### Selecting a crystal by lattice parameter a from crystals with the Heusler structure that contain antimony

Which of 11 crystals with the Heusler structure that contain antimony has a lattice parameter a of 6.3196 Å, within 0.0800 Å? The lattice parameter a is calculated with PET-MAD-S 1.6 in UPET, one candidate at a time. For each candidate, the mean atomic mass is already available:

| candidate | mean atomic mass (u) |
|---|---|
| Ca2AuSb | 99.72 |
| Li2CuSb | 49.80 |
| Mg2AgSb | 69.56 |
| LiPd2Sb | 85.39 |
| Li2CdSb | 62.01 |
| LiAg2Sb | 86.11 |
| Sr2AuSb | 123.49 |
| Ba2AgSb | 126.07 |
| Ba2AuSb | 148.35 |
| Ca2AgSb | 77.45 |
| KNa2Sb | 51.71 |

Earlier results for crystals with the Heusler structure that contain antimony show that those with a higher mean atomic mass mostly have a larger lattice parameter a. This guides the choice among the candidates. First comes Li2CdSb. Its lattice parameter a is 6.7654 Å. To lower the result, a crystal with a lower mean atomic mass is taken: Li2CuSb (49.80 u). Its result is 6.3142 Å. Its result meets the target of 6.3196 Å within the tolerance, and the search among the crystals ends.